For TiO2 (rutile), we want a refractive index of 2.18 (within 0.03) and ask which share of Ti replaced by Sn gives it. Calculations with r2SCAN in the unnamed code were used to find out. The calculations could be done at 0, 25, 50, 75 and 100 % only.

We started at 0 % and got 2.64. The value from the first run, at the extreme setting, was too high. With only one direction left to go, we moved on to 50 %. This run gave 2.32. A linear estimate based on the last two runs gives about 72 %. We ran 75 %, as close to that as possible, and obtained 2.16. This is close enough to 2.18, and we are done after three runs.